Let's search 13 crystals of space group R-3 for one whose band gap comes to 1.7 eV, within 0.2 eV, calculating one candidate at a time with PBEsol in GPAW 26.7.0.

From earlier calculations we already know the formation energy of each candidate:

| candidate | formation energy (eV/atom) |
|---|---|
| CsBiF6 | -2.2475 |
| Y2ScAlO6 | -3.4715 |
| Na2WSnO6 | -2.0034 |
| CaY2CrO6 | -2.9470 |
| CaMnO3 | -2.2915 |
| CuSnO3 | -1.1257 |
| LuScB2S6 | -1.1294 |
| Li2NbBiSe6 | -0.5015 |
| Ba3WO6 | -2.6857 |
| HfCdB2O6 | -2.5409 |
| BaCu2Bi2O8 | -0.9218 |
| LaMg2SbO6 | -2.4560 |
| TaAl10Co | -0.1397 |

Earlier results for crystals of space group R-3 show that those with a higher formation energy mostly have a smaller band gap, so we use that to choose.

1. We start with HfCdB2O6, whose band gap comes out as 3.9 eV.
2. The value is too high. A crystal with a higher formation energy is taken next, LuScB2S6 (-1.1294 eV/atom), and gives 1.6 eV.

So the search is over, since this crystal is the one being looked for.